In this exercise we ask at which pressure the lattice parameter c of Co4AsC2Cl (P-6m2) reaches 10.89 Å, within 0.01 Å. We answer it with PBEsol calculations in SIESTA. For this exercise, a calculation can be done at 0, 2, 4 and 8 GPa, but not in between or beyond these values.

As a starting point we take 4 GPa, which gives 10.95 Å.

So far the result is too high. Here it helps that pressure usually shortens the lattice parameters. Following that, we move to 8 GPa, which gives 10.89 Å. The result falls within the tolerance, so the search is finished after two runs.